For GeS2 (single layer), the minimum direct gap is to reach 1.526 eV, within 0.004 eV. The strain along the line at right angles to a shortest lattice vector under uniaxial stress needed for this is found with vdW-DF-cx calculations in SIESTA. The available runs are limited to -1.5, 0, +1.5 and +3 %.

The first run, at 0 %, gives 1.515 eV. This is too low. One run does not show which way to go. So a second run is made at +3 %. It gives 1.373 eV. The result is further from the target than before. The search turns to -1.5 %, on the other side. It gives 1.524 eV. This lies close enough to the target of 1.526 eV. The search stops after three runs.

All runs described above are collected in the following table. They appear in the order of calculation.

| strain (%) | minimum direct gap (eV) |
|---|---|
| 0 | 1.515 |
| 3 | 1.373 |
| -1.5 | 1.524 |